Sought here is the pressure at which ZrSiC2 (R3m) attains a band gap of 0.89 eV, within 0.01 eV, as calculated with LDA in SIESTA. Only the following settings are available for the runs: 0, 5, 10 and 20 GPa.

Starting at 0 GPa, the calculation yields 0.91 eV. Because the opening run already used the outermost setting and came out too high, the search could move in one direction only. The next run used 10 GPa, with the result 0.86 eV. From a linear estimate through the last two runs, the target lies at about 4.0 GPa. The closest setting, 5 GPa, gives 0.89 eV. Since the result falls within the tolerance of the target, the search ends.